The aim is to find the pressure at which the mean nearest-neighbour distance of In7Au4Sb (Amm2) reaches 2.7790 Å, to within 0.0020 Å. This is answered with LDA calculations in SIESTA 5.4.2. Only the settings 0, 1, 2, 3 and 4 GPa are available for these runs.

Starting at 0 GPa yields 2.7951 Å.

It is known that pressure usually brings the atoms closer together. With the present value too high, the search therefore moves to 1 GPa, which returns 2.7846 Å.

Fitting a straight line to the last two results puts the target at roughly 1.5 GPa. The closest setting that can be used is 2 GPa, and it gives 2.7751 Å.

Between the adjacent settings 1 GPa and 2 GPa the result crosses 2.7790 Å, but neither result is within tolerance, so no available setting qualifies. The closest is 2 GPa (2.7751 Å). Interpolating linearly between them gives an estimate of about 1.6 GPa.